## A search of crystals that contain sodium for a given formation energy

Out of 8 crystals that contain sodium, I looked for one with a formation energy of −1.62 eV/atom, within 0.05 eV/atom. Each candidate was calculated in turn using PBE in CP2K. Values of the volume per atom from earlier calculations are available for all the candidates and are listed in the table.

| candidate | structure | volume per atom (Å³) |
|---|---|---|
| NaAsSe2 | R-3m | 23.929 |
| NaInSe | P4/mmm | 32.044 |
| NaLiSc2F8 | P2/m | 12.185 |
| Na2BiSbSeS3 | Imm2 | 24.331 |
| NaS | P-62m | 23.323 |
| NaSbN2 | R-3m | 13.354 |
| NaInPCl | P-6m2 | 31.447 |
| NaLi6BiO6 | R-3m | 11.043 |

Among crystals that contain sodium, previous results show that the formation energy is mostly higher where the volume per atom is larger, so the choice was guided by the volume per atom.

For the first candidate, NaSbN2, the formation energy is 0.27 eV/atom.

Since the result is too high, I moved to NaLi6BiO6, whose volume per atom is smaller at 11.043 Å³, and this gives −1.64 eV/atom.

This is within the tolerance, so this crystal is the one that was being looked for.